Search over pressure for the target lattice parameter c of HfSiO4 (Cmmm)

For HfSiO4 (Cmmm), we vary the pressure and calculate the lattice parameter c with MACE-MPA-0 in MACE until it meets 2.9458 Å, within 0.0008 Å. The available runs cover 0, 1.5, 3 and 4.5 GPa and no other settings.

A first run at 3 GPa returns 2.9400 Å. The value so far is too low. Since pressure usually shortens the lattice parameters, the search moves to 1.5 GPa, which gives 2.9453 Å. With the result inside the tolerance around the target of 2.9458 Å, the search finishes after two runs.